Using PET-OMat-S in UPET, we calculate the volume per atom of 15 crystals of space group Imm2 in sequence until one reaches 26.407 Å³ within 0.600 Å³. The following table gives the known mean atomic mass of every candidate.

| candidate | mean atomic mass (u) |
|---|---|
| AlNiCu | 49.74 |
| Ti3SiO4 | 29.46 |
| TiWSi2 | 71.97 |
| GaIn4Sb2P3 | 86.54 |
| Si2Ge3Pb | 80.21 |
| Si3Ge2 | 45.90 |
| Ba3SrNi4O8 | 53.90 |
| BaSrRu2O6 | 52.31 |
| AlInBAs3 | 62.90 |
| Al2GaAs3 | 58.08 |
| RuRe3 | 164.93 |
| CrReW2O12 | 49.87 |
| ZrVMoN3 | 46.69 |
| Al3In2AsP4 | 50.94 |
| TiTaCo2Ru2 | 91.47 |

Earlier results for crystals of space group Imm2 show that a higher mean atomic mass mostly goes with a larger volume per atom, which guides the choice of candidates. The first candidate is Ba3SrNi4O8, with a volume per atom of 15.869 Å³. Since the value lies below the target, we choose GaIn4Sb2P3, a crystal with a higher mean atomic mass (86.54 u). It returns 28.985 Å³. From a straight line through the latest two points, the target corresponds to a mean atomic mass of about 80.12 u. We calculate Si2Ge3Pb (80.21 u), the closest match, and obtain 25.375 Å³. Outcome of the search: no match. The guiding rule and the data so far call for a mean atomic mass between 80.21 u and 86.54 u. No untried candidate lies in this window. Across three runs, the closest value, 25.375 Å³, was obtained for Si2Ge3Pb.